The question is which pressure gives Sr3SbAs (Pm-3m) a mean nearest-neighbour distance of 3.0928 Å, within 0.0030 Å. It was answered by calculations with revTPSS in VASP. Calculations are available only at the following settings: 0, 0.5, 1, 1.5 and 2 GPa.

Starting from 0 GPa, the first result is 3.1541 Å. The value so far is too high. Since pressure usually brings the atoms closer together, the next setting to try is 0.5 GPa, which gives 3.1374 Å. From the last two runs, a linear estimate places the target at about 1.84 GPa. At 2 GPa, the closest available setting, the result is 3.0928 Å. This is within the tolerance of the target, so the search stops here after three runs.